The target is a band gap of 1.01 eV for Na2Cd3Te4 (P-43m), with a tolerance of 0.01 eV. The setting varied is pressure. Each run is a PBEsol calculation in VASP. Only 0, 0.5, 1 and 1.5 GPa can be used as settings.

The first calculation is done at 0.5 GPa. It gives 0.94 eV. This falls short of the target. To learn which way the value moves, the next run is at 1.5 GPa. The result is 1.01 eV. This lies close enough to the target of 1.01 eV. The search stops after two runs.